### Search over biaxial strain in the (001) plane for a target volume per atom of Na3ClO (Pm-3m)

The target was a volume per atom of 17.2 Å³ for Na3ClO (Pm-3m), with a tolerance of 0.1 Å³, and the setting to find was the biaxial strain in the (001) plane. All runs used r2SCAN in the unnamed plane-wave code. Only the settings -2, -1, 0, +1 and +2 % were available for runs, so I could not check anything in between.

Starting at +2 %, I got 18.4 Å³. Since stretching a crystal usually gives it more volume and the current value was too high, the next run went to +1 %. That run gave 18.1 Å³. The last two runs, joined by a straight line, pointed to about −2.0 %. The closest setting I could use was −2 %, and it gave 17.2 Å³. That was within the tolerance of the target, so the search stopped there.

The runs described above, in the order they were made, were as follows:

\begin{tabular}{lr}
\hline
strain (\%) & volume per atom (Å³) \\
\hline
2 & 18.4 \\
1 & 18.1 \\
-2 & 17.2 \\
\hline
\end{tabular}